We have 14 crystals of three elements and want one with a Debye temperature of 334.0 K, allowing 20.0 K. Calculations with MACE-MPA-0 in MACE are made for one candidate at a time.

Below is the mean nearest-neighbour distance of each candidate, taken from earlier calculations.

```
candidate  structure  mean nearest-neighbour distance (Å)
NbCu6Mo       P4/mmm                               2.5777
YScN2         P4/mmm                               2.3646
ZrCu2Hg      Heusler                               2.7802
Ru5Si3Ge2       P2/m                               2.5451
In2AsP          Ima2                               2.6096
Zr2FePt3        R-3m                               2.7194
Nb4CN3            Cm                               2.2372
Fe2PdPt         C2/m                               2.6768
ZrMoSi         P-62m                               2.6370
Au4PbBi        F-43m                               3.0406
CdHg2Se3        P3m1                               2.7095
YAl3O6            R3                               1.9204
Pt2WMo          Pmm2                               2.7264
Mn2Co3Ni3      P-4m2                               2.5123
```

Earlier results for crystals of three elements show that those with a larger mean nearest-neighbour distance mostly have a lower Debye temperature. We use this to guide the choice.

First we calculate Nb4CN3 and find 620.7 K. Too high, then, and so the next candidate should have a larger mean nearest-neighbour distance. We take ZrMoSi (2.6370 Å) and find 473.1 K. A linear estimate from the last two results points to a mean nearest-neighbour distance of about 3.0138 Å. Of those left, Au4PbBi is nearest at 3.0406 Å. It gives 115.3 K. A straight line through the last two results puts the target at a mean nearest-neighbour distance of about 2.7939 Å. Among the crystals left, ZrCu2Hg comes nearest, with 2.7802 Å, and it gives 280.9 K. By a straight-line estimate, we want a mean nearest-neighbour distance of about 2.6967 Å. The remaining candidate closest to this is CdHg2Se3, at 2.7095 Å, and it gives 147.8 K. Contrary to the rule of thumb, CdHg2Se3 took us further from the target. The mean nearest-neighbour distance is evidently not the only factor, so we carry on. We fall short of the target, so the next candidate is Fe2PdPt, with a smaller mean nearest-neighbour distance of 2.6768 Å. Its result is 337.0 K. That is close enough to the target of 334.0 K, so this crystal is our answer.